I have 11 crystals that contain niobium to choose from, and I want one with a bulk modulus of 168.53 GPa within 9.00 GPa. I compute the bulk modulus for one candidate at a time, with PET-OMat-S in UPET 0.3.1.

The table below gives the volume per atom of each candidate, as known from earlier calculations.

```
candidate          volume per atom (Å³)
NbVSi2 (R-3m)                    15.854
Zr2HfNbO8 (P-4m2)                11.320
NbMoN2 (Pmm2)                    10.612
Sc2Nb2AgAu (P-1)                 19.600
Sc2Nb2AgAu (P1)                  19.525
Hf3Nb2Mo3N8 (Pm)                 11.127
ZrNbCu2 (Amm2)                   16.308
TaNbN2 (Fdd2)                    11.035
TaNbCN (P4/mmm)                  11.133
Ti3Nb2WN6 (Cmmm)                 10.273
TaNbP2 (Pc)                      16.048
```

Earlier results for crystals that contain niobium indicate that the bulk modulus tends to be lower when the volume per atom is larger, so I chose candidates with this in mind.

The first calculation, for TaNbCN, gives 304.52 GPa.

Since the result is too high, I moved to ZrNbCu2, whose volume per atom is larger at 16.308 Å³. The result is 126.15 GPa.

A straight line through the last two results puts the target at a volume per atom of about 15.078 Å³. Of the remaining candidates, NbVSi2 comes nearest (15.854 Å³), and it gives 152.23 GPa.

Since the result is too low, I moved to Zr2HfNbO8, whose volume per atom is smaller at 11.320 Å³. The result is 166.40 GPa.

This crystal meets the target of 168.53 GPa, and I stopped the search here.